Goal: find the biaxial strain in its plane that brings the minimum direct gap of Pb2SeS (single layer) to 1.314 eV within 0.008 eV, using LDA calculations in FLEUR MaX-R8.1. The crystal structures were relaxed beforehand with PBEsol. Runs are available only at -1.6, -0.8, 0, +0.8 and +1.6 %.

My first setting was 0 %, which gives 1.228 eV. The result lies below the target. To see which way the value moves, I made a second run at -1.6 %. It comes out at 1.168 eV. The straight line through the last two results meets the target at about +2.29 %. At +1.6 %, the closest setting, the result is 1.318 eV. That meets the target within tolerance. I ended the search after three runs.